The mean nearest-neighbour distance of Al8Mo3 (C2/m) is calculated at several values of strain along [010] under uniaxial stress with r2SCAN in the unnamed code, until it reaches 2.603 Å to within 0.001 Å. Runs can be carried out at -3, -2, -1 and 0 %, and nowhere in between.

The first run, at 0 %, gives 2.619 Å.

At this stage the result is too high. It is known that stretching a crystal usually moves its atoms apart, so the search moved to -2 %, which gave 2.607 Å.

On a linear estimate from the two latest runs, the target lies near -2.7 %. The nearest setting is -3 %, giving 2.601 Å.

The search ends without a match. Settings -3 % and -2 % are neighbours whose results bracket 2.603 Å, yet both fall outside the tolerance. Of the two, -3 % comes closest at 2.601 Å. Linear interpolation puts the target at roughly -2.7 %.